Minimum direct gap across crystals of space group R3m: searching for a target value

Out of 13 crystals of space group R3m, the goal is one with a minimum direct gap of 1.513 eV, within 0.100 eV. Candidates are calculated one after another with HSE06@PBE in GPAW 26.7.0. The crystal structures were relaxed beforehand with PBEsol, not with the method used for these values.

For each candidate the mean atomic mass is already available:

| candidate | mean atomic mass (u) |
|---|---|
| Cs2TeI3Br3 | 113 |
| AlGaO3 | 29 |
| KGaTeS | 67 |
| AgBiTeSe | 131 |
| MgHgS2 | 72 |
| B2CS | 16 |
| Ga2CS | 46 |
| ZnAl3GaCdO8 | 33 |
| MgZnO2 | 30 |
| Al2CS | 25 |
| GaBP2 | 36 |
| AlGaAsP | 51 |
| Mg2SeS | 40 |

What helps in picking candidates is that, for crystals of space group R3m, earlier results mostly pair a higher mean atomic mass with a smaller minimum direct gap.

1. First up is KGaTeS, with a minimum direct gap of 1.648 eV.
2. The result is above the target, so I moved to a crystal with a higher mean atomic mass, namely MgHgS2 (72 u). That gives 1.710 eV.
3. Contrary to the rule of thumb, MgHgS2 ends up further from the target, so other things besides the mean atomic mass matter. We are above the target, so I chose Cs2TeI3Br3, which has a higher mean atomic mass (113 u). The calculation gives 2.619 eV.
4. The result for Cs2TeI3Br3 moved away from the target. The mean atomic mass is a guide here, not the whole story. We are above the target, so I chose AgBiTeSe, which has a higher mean atomic mass (131 u). The calculation gives 1.554 eV.

So this crystal is the one, found after four runs.